# The pressure needed for a chosen density in ZrTi2Pb3O9 (P4/mmm)

Target: a density of 8.236 g/cm³ for ZrTi2Pb3O9 (P4/mmm), with a tolerance of 0.010 g/cm³. We vary the pressure and calculate each case with r2SCAN in VASP 6.6.1. Only 0, 1.5, 3 and 6 GPa are possible settings for a run here.

We start at 0 GPa and get 8.109 g/cm³. So far the result is too low. The physics helps here: pressure raises the density. Following that, we run 1.5 GPa and obtain 8.175 g/cm³.

From the last two runs, a straight line gives about 2.9 GPa. Closest available is 3 GPa, which gives 8.240 g/cm³. That is within the tolerance, so the search stops here.